Search among crystals that contain tantalum for a specified value of the density of states near the Fermi level

The task is to identify which of 9 crystals that contain tantalum has a density of states near the Fermi level of 0.92 states/eV per atom within 0.03 states/eV per atom. Candidates are calculated one after another with AM05, using VASP 6.6.1. Earlier calculations provide the mean nearest-neighbour distance of every candidate, as summarised in the table below.

| candidate | structure | mean nearest-neighbour distance (Å) |
|---|---|---|
| TaNbMo | P3m1 | 2.7513 |
| TaNb2WP4 | Amm2 | 2.4789 |
| TaAlPt2 | P4/mmm | 2.6804 |
| HfTa | P4/mmm | 2.8969 |
| TaNbCoRu5 | Pmm2 | 2.6639 |
| Ta2WCN2 | Pm | 2.0693 |
| TaN | NiAs type | 2.2184 |
| TaNbMo2P4 | P3m1 | 2.4653 |
| Ti2TaC3 | P-3m1 | 2.1666 |

The choice of the next candidate was guided by earlier results for crystals that contain tantalum, according to which the density of states near the Fermi level mostly rises with the mean nearest-neighbour distance.

A first calculation is performed for TaNbMo2P4 and yields a density of states near the Fermi level of 0.43 states/eV per atom. A crystal with a larger mean nearest-neighbour distance is required because the result lies below the target. TaNbMo, with a mean nearest-neighbour distance of 2.7513 Å, is calculated next and gives 0.90 states/eV per atom. As this value lies within the tolerance of the target, the search among the crystals was concluded with this candidate.